Out of 9 crystals that contain cadmium, which one has an onset of strong absorption of 7.48 eV, to within 0.20 eV? I calculated the candidates one by one with HSE06 in VASP 6.6.1.

The band gap values below come from earlier calculations, one for each candidate.

```json
[
  {"candidate": "CdCu2SiTe4", "structure": "I-42m", "band gap (eV)": 1.313},
  {"candidate": "KCdF3", "structure": "cubic perovskite", "band gap (eV)": 5.073},
  {"candidate": "CsCdF3", "structure": "cubic perovskite", "band gap (eV)": 5.331},
  {"candidate": "CdCu2SiTe4", "structure": "Aem2", "band gap (eV)": 1.227},
  {"candidate": "CdCu2SiTe4", "structure": "Ama2", "band gap (eV)": 1.240},
  {"candidate": "RbCdF3", "structure": "cubic perovskite", "band gap (eV)": 5.177},
  {"candidate": "Ba3CdO4", "structure": "Amm2", "band gap (eV)": 1.564},
  {"candidate": "CdCu2SiTe4", "structure": "I-4", "band gap (eV)": 1.404},
  {"candidate": "NaCdF3", "structure": "cubic perovskite", "band gap (eV)": 4.503}
]
```

In crystals that contain cadmium, the band gap and onset of strong absorption have tended to move together in earlier results: a larger band gap mostly means a higher onset of strong absorption. That guides the search.

For the first calculation I took CdCu2SiTe4 (I-42m). The result is 2.26 eV. This is too low. Going to a larger band gap leads to CsCdF3, at 5.331 eV, which gives 7.38 eV. That is within tolerance, so this crystal is the answer to the search.